Stillinger-Weber calculations in LAMMPS are used to find the biaxial strain in the (0001) plane at which GaN (wurtzite) has a strain normal to the plane of −0.69 %, to within 0.07 %. Calculations can be done at -1, -0.5, +0.5 and +1 % only.

At −0.5 % the calculation gives 0.34 %. The last result is too high, and a crystal that is stretched in a plane usually gets thinner across it. The next run therefore uses +1 % and gives −0.67 %. That is near enough to −0.69 %, so the search ends after two runs.